We search 9 crystals of space group I4/mcm that contain oxygen for a band gap of 3.8 eV, within 0.1 eV, running HSE06 in VASP on a single candidate at each step.

The following table lists the formation energy for each candidate, taken from earlier calculations.

```
candidate  formation energy (eV/atom)
SrZrO3                        −3.4599
CaSnO3                        −2.2776
CaTiO3                        −3.3056
SnPbO3                        −1.4014
SrTiO3                        −3.3215
ZnSnO3                        −1.2741
SrHfO3                        −3.5489
ZrZnO3                        −2.3545
CaZrO3                        −3.4089
```

The choice follows a trend in earlier results for crystals of space group I4/mcm that contain oxygen: where the formation energy is higher, the band gap is mostly smaller.

1. First, we calculate ZrZnO3 and obtain 2.1 eV.
2. To bring the result up toward the target, we choose a lower formation energy: SrHfO3 with −3.5489 eV/atom, giving 5.7 eV.
3. Too high, so we turn to CaTiO3, whose formation energy of −3.3056 eV/atom is higher. It gives 3.8 eV.

The calculation for CaTiO3 returns 3.8 eV, close enough to 3.8 eV. The search takes three runs.